## Worked problem: a target shear modulus among crystals that contain gold

From 10 crystals that contain gold, find one with a shear modulus of 23.3 GPa, to within 0.6 GPa. Candidates are calculated singly with SevenNet-0 in SevenNet. Earlier calculations give the following values of volume per atom for the candidates.

| candidate | structure | volume per atom (Å³) |
|---|---|---|
| AlInAu | half-Heusler | 21.758 |
| AuPtSn8 | C222 | 25.627 |
| In3Cu2Au2Sn | Pmm2 | 20.175 |
| CuAu3Sn4 | C2/m | 22.661 |
| NiAuPd4Sn2 | Pmmm | 16.435 |
| Ni2AuPtSi4 | Pm | 14.262 |
| Tl2AgAuO4 | P-6m2 | 17.128 |
| InAuBi | P4/nmm | 27.532 |
| AuPdSn8 | C222 | 25.635 |
| ScGaAu2S4 | P-3m1 | 22.456 |

Guide for the choice: in earlier results for crystals that contain gold, the shear modulus is mostly lower where the volume per atom is larger.

Starting with Tl2AgAuO4, the result is 16.2 GPa. That is too low, so a crystal with a smaller volume per atom comes next: Ni2AuPtSi4, with a volume per atom of 14.262 Å³. It gives 23.1 GPa. This is the crystal that was looked for, so the search ends here.